Search among crystals of space group P6/mmm for a target volume per atom

To find which of 11 crystals of space group P6/mmm has a volume per atom of 14.21 Å³ within 0.60 Å³, I calculated the candidates one by one with PBE in VASP. Each candidate's mean atomic mass is known in advance, as shown in the table below.

\begin{tabular}{lr}
\hline
candidate & mean atomic mass (u) \\
\hline
TaBe3Se5 & 67 \\
SnSe2 & 92 \\
Mo2Se2S & 76 \\
RbAl2 & 46 \\
AsSe2 & 78 \\
TiAl & 37 \\
Ta2Bi2O & 159 \\
WSi5 & 54 \\
TiC & 30 \\
SrB2 & 36 \\
BiO & 112 \\
\hline
\end{tabular}

To choose among the candidates, I relied on earlier results for crystals of space group P6/mmm: in these, the volume per atom is mostly larger where the mean atomic mass is higher. The volume per atom of Ta2Bi2O, the first candidate, is 30.67 Å³. To bring the result down, I turned to RbAl2, which has a lower mean atomic mass of 46 u. Its result is 29.76 Å³. The value is above the target. Moving to a lower mean atomic mass, I calculated SrB2, whose mean atomic mass is 36 u, and found 13.98 Å³. With this result, the crystal meets the target value 14.21 Å³, and no further candidates were needed.